The objective was a minimum optical phonon frequency of 25 cm⁻¹, within 2 cm⁻¹, from one of 14 crystals that contain selenium. Candidates were calculated one after another in the unnamed code with r2SCAN. Values of volume per atom for all candidates, taken from previous calculations, were as follows.

| candidate | structure | volume per atom (Å³) |
|---|---|---|
| Mg2Cd2Te3Se | C2 | 32.6 |
| CdSeO4 | Cmcm | 14.3 |
| Zn3CdSeS3 | P3m1 | 21.7 |
| CoNiSe2 | R-3m | 18.1 |
| MgTiSe3 | R-3 | 22.2 |
| Sc2Ag2TeSe3 | Fmm2 | 29.1 |
| MgCu2SnSe4 | I-42m | 24.0 |
| AlCuSeS | I2_12_12_1 | 19.9 |
| ZrHf3Se8 | P2/m | 25.4 |
| MgZn3SeS3 | P3m1 | 21.1 |
| Zn2HgTe2Se | P3m1 | 28.8 |
| Zn5Te2Se3 | R3m | 25.0 |
| K2Li2GeSe4 | Fddd | 26.7 |
| ZnCd4Te3Se2 | R3m | 31.3 |

Among crystals that contain selenium, earlier data showed volume per atom and minimum optical phonon frequency mostly moving in opposite directions: a larger volume per atom usually meant a lower minimum optical phonon frequency. Candidates were picked accordingly.

A first calculation for AlCuSeS returned 66 cm⁻¹. The value was above the target. Sc2Ag2TeSe3 followed, with a larger volume per atom of 29.1 Å³, and yielded 26 cm⁻¹. The requirement was met, and no further crystals were examined.